Calculations with PET-OMAD-S in UPET determine at which biaxial strain in the (100) plane the volume per atom of NiSi (Pnma) reaches 11.661 Å³ within 0.008 Å³. Computations were restricted to -1.5, -1, -0.5 and 0 %.

At 0 %, the first run yields 11.825 Å³. As stretching a crystal usually gives it more volume and the result so far is too high, the search moves to -0.5 %, giving 11.771 Å³. A straight line through the last two runs reaches the target at about -1.52 %. The nearest available setting, -1.5 %, gives 11.665 Å³. This lies within tolerance, so the search stops after three runs.